To find the biaxial strain in the (001) plane that gives ZrO2 (Pca2_1) a volume per atom of 11.24 Å³ (within 0.01 Å³), I ran VASP 6.6.1 with PBEsol at several settings. Keep in mind that the settings are limited to -1.5, -1, -0.5 and 0 %.

The starting point was -1.5 %, which gave 11.02 Å³. The value is too low. From physics, stretching a crystal usually gives it more volume. So the next run uses -0.5 %. The result is 11.16 Å³. A straight line through the two latest results hits the target near +0.07 %. The nearest setting is 0 %, and there the result was 11.24 Å³. This lies within the tolerance of the target. The search took three runs.